Selection of a crystal by elastic constant C33 from crystals of four elements

Calculations with MACE-MPA-0+D3(BJ) in MACE were made for one candidate after another, to find among 8 crystals of four elements one with an elastic constant C33 of 246.50 GPa within 9.00 GPa.

The formation energy of each candidate was known from earlier calculations and is listed in the table below.

| candidate | structure | formation energy (eV/atom) |
|---|---|---|
| GaTlTeSe | R3m | −0.2519 |
| Sc2TaNbO8 | I-4 | −3.2660 |
| LaIn2PO6 | P-3m1 | −1.8092 |
| K2ZnH2Br2 | P4/mmm | −0.8981 |
| CuSiPS | R3m | −0.3762 |
| Cs2Zn3TeN2 | P6/mmm | −0.1270 |
| LaScAl2O6 | P-3m1 | −3.3311 |
| GaSbI3Cl3 | P3 | −0.9349 |

The choice of candidates followed earlier results for crystals of four elements, in which a higher formation energy mostly came with a lower elastic constant C33. The search started with GaSbI3Cl3, for which the result was 10.26 GPa. Since the value was below the target, the search moved to a lower formation energy with LaScAl2O6, at −3.3311 eV/atom, which gave 268.14 GPa. A linear estimate from the last two results placed the target near a formation energy of −3.1300 eV/atom. The closest remaining candidate was Sc2TaNbO8, at −3.2660 eV/atom, which gave 216.57 GPa. The search ended without a match. From the results so far and the rule that guided the search, the wanted crystal was expected to have a formation energy between −3.3311 eV/atom and −3.2660 eV/atom, but none of the untried candidates fell in that range. The closest result was that of LaScAl2O6, at 268.14 GPa.